Computational screening of crystals of space group P4/mmm by density

Among 13 crystals of space group P4/mmm, we search for one with a density of 6.911 g/cm³ within 0.400 g/cm³. Candidates are computed one by one using PBE in VASP 6.6.1.

Each candidate's mean atomic mass, available beforehand, is tabulated below.

```
candidate	mean atomic mass (u)
InO2	48.9
LiTlF4	47.9
TiMoGe4	72.4
PtIr2	193.2
SrCdCl4	57.0
SmGaC	77.4
Mg5TlO4	39.0
Ta2AlC2N	71.2
Sn2TeSe	111.0
SrZr2O3	53.0
MgCd2TeSe2	89.1
Hf2NO	96.7
Mo3Si4	57.2
```

For crystals of space group P4/mmm, earlier results show that a higher mean atomic mass mostly goes with a higher density. This trend guides the choice of the next candidate.

Starting with InO2 yields 3.448 g/cm³.

Next is SmGaC, whose mean atomic mass of 77.4 u is higher. Its result is 7.169 g/cm³.

Matching the target of 6.911 g/cm³, this crystal is the one sought, found after two runs.